The task is to find the biaxial strain in the (001) plane at which TiMnGa2 (Cmmm) has a maximum atomic spin moment of 2.351 μB. A result within 0.007 μB counts. We use LDA in FLEUR. The structures used here were not relaxed with the same method. They had been relaxed with PBEsol first. We can only run the calculation at a fixed set of settings. These are 0, +0.75, +1.5 and +2.25 %.

We start at 0 %. The result is 2.204 μB. We started at the extreme setting. The value was too low. So we can only move in one direction, and +0.75 % comes next. It gives 2.262 μB. Fit a straight line to the last two points. The target falls at roughly +1.90 %. So we run at +2.25 %, the nearest setting. We get 2.354 μB. This is within the tolerance, and the search ends. In total we made three runs.